The task is to find which of 12 crystals that contain aluminium has an effective hole mass of 0.24 mₑ, to within 0.05 mₑ. Calculations with LAK in VASP give the effective hole mass of one candidate at a time. All calculations start from structures that r2SCAN had already relaxed. Earlier calculations supply the band gap for all candidates, and the table below lists them.

```
candidate             band gap (eV)
LaAl2BiO6 (P4_2/mcm)           3.59
AlIn3N4 (Pm)                   1.06
ZnAlSbTe (R3m)                 1.86
Al2B3P2N3 (Cm)                 1.38
Al2GaIn5N8 (Cm)                1.25
AlGaIn3P5 (Imm2)               2.06
Y2Al3B3N8 (Pm)                 1.99
AlGa2InO6 (R3)                 3.70
ZrAl2O5 (Cmcm)                 5.41
AlGaB2N4 (R3m)                 3.68
SrZrAl2O6 (I-42m)              3.32
AlGa3TlP5 (R3m)                1.37
```

Earlier results indicate that, within crystals that contain aluminium, the effective hole mass is mostly larger where the band gap is larger. This trend guides the selection.

A calculation for AlGaB2N4, the first candidate, yields 0.65 mₑ. To bring the result down, the next candidate is AlGaIn3P5, whose band gap of 2.06 eV is smaller. It gives 0.28 mₑ. This crystal is the one the search looks for, so the search ends.